Calculations with PBE in VASP 6.6.1 were made for one candidate after another, to find among 13 crystals of four elements one with a formation energy of -1.657 eV/atom within 0.060 eV/atom. The mean nearest-neighbour distance of each candidate was known from earlier calculations and is listed in the table below.

\begin{tabular}{lr}
\hline
candidate & mean nearest-neighbour distance (Å) \\
\hline
TiTaNbC3 (P-3m1) & 2.21 \\
LiInSnSb2 (P-4m2) & 3.00 \\
Na4MgTe2Br2 (I4/mmm) & 2.87 \\
AuPt3Sn2Bi2 (P3m1) & 2.79 \\
NaCa2OsO6 (Fm-3m) & 2.10 \\
NbRuPb2O6 (P4/mmm) & 2.15 \\
TiRuPb2O6 (I4/m) & 2.13 \\
SrSn2PbO6 (Pmm2) & 2.18 \\
Rb2SnI3Br3 (Fmm2) & 3.04 \\
HfNb2CN2 (P-3m1) & 2.21 \\
MgZrB2O6 (R-3) & 1.54 \\
TaWMo2N4 (Pmm2) & 2.18 \\
Sc2AlInN4 (Cm) & 2.17 \\
\hline
\end{tabular}

In earlier results for crystals of four elements, those with a larger mean nearest-neighbour distance had mostly shown a higher formation energy. The candidates were selected on this basis.

The first candidate was TiTaNbC3, with a formation energy of -0.748 eV/atom. This was too high, so a crystal with a smaller mean nearest-neighbour distance came next: NaCa2OsO6, with 2.10 Å. It gave -1.795 eV/atom. From the last two results, a straight line gave a mean nearest-neighbour distance of roughly 2.11 Å for the target. TiRuPb2O6, with 2.13 Å, was nearest among those left and gave -1.645 eV/atom. This crystal was the one sought, and no further candidates were examined.